To establish the pressure at which the maximum zone-centre phonon frequency without LO shift of FeNi (P4/mmm) equaled 519.9 cm⁻¹ to within 2.0 cm⁻¹, a series of EAM calculations was run in LAMMPS 22 Jul 2025. Only the settings 0, 1.5, 3 and 6 GPa were available for the calculations.

At 3 GPa, the initial run resulted in 528.0 cm⁻¹. As the value lay above the target and its dependence on the setting was not yet known, a second point at 0 GPa was calculated. It gave 511.4 cm⁻¹. A linear estimate based on the last two runs gave about 1.5 GPa, and the next calculation was made at the nearest setting, 1.5 GPa. It gave 520.1 cm⁻¹. This value fell within the tolerance, so the search was concluded after three runs.